The question was at which biaxial strain in the (001) plane the strain normal to the plane of AsF5 (I4/m) reaches 0.052 %, to within 0.010 %. I've tried to answer it with PBE+D3(BJ) calculations in VASP. The set-up only allows runs at -1.6, -0.8, +0.8 and +1.6 %, so I can't check any intermediate values.

To begin with I did a run at +1.6 % and got −0.094 %.

So far the value had come out too low. As a crystal that is stretched in a plane usually gets thinner across it, the sensible next step was −0.8 %, and that run gave 0.052 %.

That falls within the tolerance, so no further runs were needed.